Searching crystals of two elements for a chosen band gap

A band gap of 2.395 eV, within 0.200 eV, is wanted from one of 13 crystals of two elements. Calculations with LDA in Quantum ESPRESSO test the candidates one after another. The structures were relaxed beforehand with PBE. The mean atomic mass of every candidate is known in advance. It is listed below.

| candidate | structure | mean atomic mass (u) |
|---|---|---|
| B6P | R-3m | 13.69 |
| Co2Rh | Immm | 73.59 |
| Ga2O3 | R-3c | 37.49 |
| Na2Te | antifluorite | 57.86 |
| GeTe | R3m | 100.11 |
| CdSe | NiAs type | 95.69 |
| Hf3N2 | R3m | 112.70 |
| CdTe | wurtzite | 120.00 |
| SnO2 | rutile | 50.24 |
| B6Sb | R-3m | 26.66 |
| Si3N4 | P31c | 20.04 |
| HfO2 | P4_2/nmc | 70.16 |
| Ti2O3 | R-3m | 28.75 |

For crystals of two elements, earlier results show that a higher mean atomic mass mostly goes with a smaller band gap. This guides the choice.

GeTe is tried first. Its band gap is 0.526 eV. Since the value is too low, the next candidate has a lower mean atomic mass. That is Na2Te, with 57.86 u. Its result is 1.822 eV. A straight line through the last two results puts the target at a mean atomic mass of about 39.18 u. The closest remaining candidate is Ga2O3, at 37.49 u. It gives 2.298 eV. The target was 2.395 eV, and this crystal meets it. We stop after three runs.